Searching crystals that contain sulfur for a given maximum zone-centre phonon frequency without LO shift

The search covers 9 crystals that contain sulfur. For each candidate, MACE 0.3.16 calculates the maximum zone-centre phonon frequency without LO shift with MACE-MPA-0. The target is 696 cm⁻¹, with a tolerance of 20 cm⁻¹. The following table lists the volume per atom of each candidate. These values come from earlier calculations.

```
candidate,structure,volume per atom (Å³)
Al2CS,P3m1,15.66
Zr3HfS8,R-3m,18.45
Cd4HgS5,R3m,26.48
SrMgS2,R-3m,22.55
ScRhS,half-Heusler,18.14
LuTiSO6,P312,10.79
EuSnSO2,P4/mmm,17.21
Cd2SeS,P4/mmm,22.30
Zn3HgSe2S2,P3m1,23.63
```

Earlier results cover crystals that contain sulfur. They show that a larger volume per atom mostly comes with a lower maximum zone-centre phonon frequency without LO shift. The workflow uses this to pick candidates.

Candidate one is Cd4HgS5. It yields 273 cm⁻¹. The target is higher than this result. The next choice is EuSnSO2, whose volume per atom is smaller, at 17.21 Å³. It gives 582 cm⁻¹. A linear estimate from the last two results points to a volume per atom of about 13.79 Å³. The closest remaining candidate is Al2CS, with 15.66 Å³. Its result is 705 cm⁻¹. This is the crystal the search was looking for. It was found after three runs.